This section determines the strain along [010] under uniaxial stress required for NbW3Si8 (Cmmm) to reach a volume per atom of 13.84 Å³ within 0.01 Å³. All runs were performed in MACE 0.3.16 at the MACE-MPA-0 level. Only the settings -1, 0, +1 and +2 % can be used for the runs.

Starting at 0 % gave 13.68 Å³. Because stretching a crystal usually gives it more volume, a result that is too low indicates on which side the next setting lies. +1 % was therefore run, giving 13.76 Å³. A linear estimate from the last two results places the target near +2.0 %. The closest available setting is +2 %, which gave 13.84 Å³. The target of 13.84 Å³ is thereby met within the tolerance, and the search was stopped.